I looked for the biaxial strain in the (11-20) plane at which Zr2WMo3N6 (P3m1) has a strain normal to the plane of -1.331 %, allowing 0.100 % either way, using PBEsol in VASP 6.6.1. As it stands, we can compute results at -2, -1, +1 and +2 % and at no other settings.

The first run, at -2 %, gave 1.598 %. With the result too high, I relied on the fact that a crystal that is stretched in a plane usually gets thinner across it. That points towards +1 %, which gave -0.709 %. A linear estimate from the last two runs places the target at about +1.8 %. I ran the nearest available setting, +2 %, and obtained -1.354 %. With this result the target is met within the tolerance, after three runs.